The aim of this series is to determine at which strain along [11-20] under uniaxial stress the mean nearest-neighbour distance of YHSe (P-6m2) reaches 2.448 Å, within 0.001 Å. Calculations with optB86b-vdW in VASP 6.6.1 are used to answer this. The runs are restricted to 0, +0.8, +1.6 and +2.4 %, and no other settings are available.

The initial run was made at 0 % and produced 2.452 Å.

The first run used the setting at one end of the range, and its value came out too high. That leaves only the settings on one side, so +0.8 % is tried next. It gives 2.448 Å. This value agrees with the target of 2.448 Å within the tolerance, and the search ends here.